## A crystal with the chosen ionisation energy among films that contain gallium

I am looking for a crystal among 12 films that contain gallium whose ionisation energy is 5.03 eV, within 0.05 eV. Each candidate is calculated in turn with LDA in SIESTA. All structures had first been relaxed using PBE. The band gap of each candidate is known from earlier calculations and is listed below.

```
candidate          crystal structure    film  band gap (eV)
AlGaAsN(11-20)                   R3m   5.3 Å           0.51
GaAlSb2(010)                      Cm   4.4 Å           1.21
ScGaN2(11-20)                   P3m1   6.7 Å           2.02
GaCuSe2(110)                   I-42d   4.0 Å           1.87
Ga2Ge2O7(001)                   C2/c   9.3 Å           2.64
AlGaIn2N4(11-20)                P3m1   8.4 Å           0.78
Ga2Se3(010)                       Cc  12.0 Å           1.15
CaGaGeH(11-20)                  P3m1   6.2 Å           0.38
Ga2InSbAs2(11-20)               P3m1   6.4 Å           0.33
Ga3SbAsP(11-20)                 P3m1   8.2 Å           0.94
Ga3SbAs2(010)                   Imm2  12.6 Å           0.52
Al2GaInN4(010)                    Cm   4.9 Å           0.95
```

Earlier results for films that contain gallium show that those with a larger band gap mostly have a higher ionisation energy. This guides the choice of the next candidate.

The first candidate is AlGaIn2N4(11-20), and its ionisation energy comes out as 5.63 eV. That is too high, so the next candidate should have a smaller band gap: Ga2InSbAs2(11-20), with 0.33 eV. It gives 4.99 eV. The search ends with Ga2InSbAs2(11-20), which gives 4.99 eV, close enough to 5.03 eV, after two runs.